The aim here is to find the biaxial strain in the (0001) plane at which Mg5In (P-62m) has a density of 2.828 g/cm³, within 0.005 g/cm³. The density was calculated with PBE in SIESTA. Only the settings 0, +0.8, +1.6 and +2.4 % are accessible in these calculations.

Starting at 0 %, we obtain 2.840 g/cm³. Our value is too high. We know that stretching a crystal usually lowers its density, so the next setting to try is +1.6 %, and it yields 2.787 g/cm³. The results at 0 % and +1.6 % bracket the target. A run at +0.8 %, in between, yields 2.814 g/cm³. The search ends without a setting that satisfies the tolerance. Although the target of 2.828 g/cm³ falls between the results at 0 % and +0.8 %, both miss it by more than the tolerance. The nearer result is that of 0 %, at 2.840 g/cm³, and interpolating linearly gives about +0.37 %.